Search among 13 crystals that contain fluorine for a mean nearest-neighbour distance of 2.3446 Å (tolerance 0.0300 Å). Each candidate run separately, vdW-DF-C09 in SIESTA. Mean atomic mass is available for every candidate:

```
candidate         structure  mean atomic mass (u)
FeCoF4                 Cmmm                 31.80
TiNF           half-Heusler                 26.96
KMgF3      cubic perovskite                 24.08
RbF               rock salt                 52.23
HfI2F2                 Cmmm                 94.06
KNaZn2F6              Fm-3m                 30.68
Cs2ClF               P4/mbm                 80.07
Na2PdF4              P2_1/c                 32.63
SrIF                 P4/nmm                 77.84
KZnF3      cubic perovskite                 32.29
SrClF          half-Heusler                 47.36
CdF2               fluorite                 50.14
Sr4Cl7F               P-43m                 51.47
```

Guide for the search: in earlier results for crystals that contain fluorine, mean nearest-neighbour distance mostly rises with mean atomic mass, a higher mean atomic mass going with a larger mean nearest-neighbour distance.

1. Start with SrIF: 2.7833 Å.
2. Above target, so lower mean atomic mass next: CdF2, mean atomic mass 50.14 u, gives 2.3438 Å.

This crystal fits. No further candidates checked.